**Selecting among crystals that contain nickel by formation energy**

Among 12 crystals that contain nickel, the task is to find one with a formation energy of −0.310 eV/atom, within 0.020 eV/atom. The formation energy is calculated with PBE in VASP 6.6.1, one candidate at a time. The table below lists the mean nearest-neighbour distance of every candidate, taken from earlier calculations.

| candidate | structure | mean nearest-neighbour distance (Å) |
|---|---|---|
| ZrNiMoSi2 | I-4m2 | 2.49 |
| GaNi2 | P6_3/mmc | 2.40 |
| Al3NiAg | P3m1 | 2.49 |
| FeCo2Ni | R-3m | 2.50 |
| Ni2Ru3Si10 | Immm | 2.37 |
| MnFeNi9Pt | P4mm | 2.51 |
| CoNiSn2 | P4/mmm | 2.75 |
| Al5Ni2 | R-3m | 2.52 |
| Ni4SiSn | P-6m2 | 2.40 |
| NiWSi | Amm2 | 2.43 |
| Ni7PdSiGe7 | Pm | 2.36 |
| MnFeCoNi | P2/m | 2.47 |

For crystals that contain nickel, earlier results indicate that the formation energy is mostly higher where the mean nearest-neighbour distance is larger. The choice of candidates follows this trend.

The search begins with CoNiSn2. Its formation energy is 0.088 eV/atom. The result is above the target. We therefore move to a crystal with a smaller mean nearest-neighbour distance, namely MnFeNi9Pt (2.51 Å), which gives −0.083 eV/atom. That is too high. A candidate with a smaller mean nearest-neighbour distance is needed, so GaNi2 (2.40 Å) comes next and gives −0.326 eV/atom. The result lies within the tolerance, which makes this the crystal the search set out to find.